Finding a target elastic constant C12 among crystals of space group P-6m2

Calculations with PET-MAD-S 1.6 in UPET 0.3.1 are used to identify which of 14 crystals of space group P-6m2 has an elastic constant C12 of 126 GPa, to within 6 GPa. They are done one candidate at a time.

The table below lists the mean nearest-neighbour distance of every candidate, taken from earlier calculations.

```json
[
  {"candidate": "Mg2MoC2F", "mean nearest-neighbour distance (Å)": 2.01},
  {"candidate": "Mo2SiP", "mean nearest-neighbour distance (Å)": 2.46},
  {"candidate": "W3Mo2N5", "mean nearest-neighbour distance (Å)": 2.16},
  {"candidate": "InCu2Sb", "mean nearest-neighbour distance (Å)": 2.60},
  {"candidate": "ScV2N2Cl", "mean nearest-neighbour distance (Å)": 2.06},
  {"candidate": "Nb2AsP", "mean nearest-neighbour distance (Å)": 2.56},
  {"candidate": "Ta2Nb3N5", "mean nearest-neighbour distance (Å)": 2.22},
  {"candidate": "HfMo2N3", "mean nearest-neighbour distance (Å)": 2.21},
  {"candidate": "TaW2CN2", "mean nearest-neighbour distance (Å)": 2.20},
  {"candidate": "Ta4NbP5", "mean nearest-neighbour distance (Å)": 2.53},
  {"candidate": "K2Be2SbAs", "mean nearest-neighbour distance (Å)": 2.72},
  {"candidate": "BaPtPb", "mean nearest-neighbour distance (Å)": 3.04},
  {"candidate": "ZrHf3Nb4N8", "mean nearest-neighbour distance (Å)": 2.23},
  {"candidate": "RbSr2AsI2", "mean nearest-neighbour distance (Å)": 3.35}
]
```

In earlier results for crystals of space group P-6m2, the mean nearest-neighbour distance and the elastic constant C12 mostly move in opposite directions: a larger mean nearest-neighbour distance goes with a lower elastic constant C12. This is used to select the next candidate. The search opens with W3Mo2N5. Its elastic constant C12 is 196 GPa. Since the value lies above the target, InCu2Sb follows, with its larger mean nearest-neighbour distance of 2.60 Å. It yields 85 GPa. The last two results indicate, by a linear estimate, a mean nearest-neighbour distance of roughly 2.44 Å. Among those left, Mo2SiP with 2.46 Å is nearest, and its result is 97 GPa. Since the value lies below the target, ZrHf3Nb4N8 follows, with its smaller mean nearest-neighbour distance of 2.23 Å. It yields 140 GPa. The search is therefore concluded without a crystal that meets the target of 126 GPa. On the evidence collected and by the search rule, the mean nearest-neighbour distance of the wanted crystal should lie between 2.23 Å and 2.46 Å. No candidate that has not yet been computed lies in this range. Of the crystals examined, ZrHf3Nb4N8 came closest, with 140 GPa.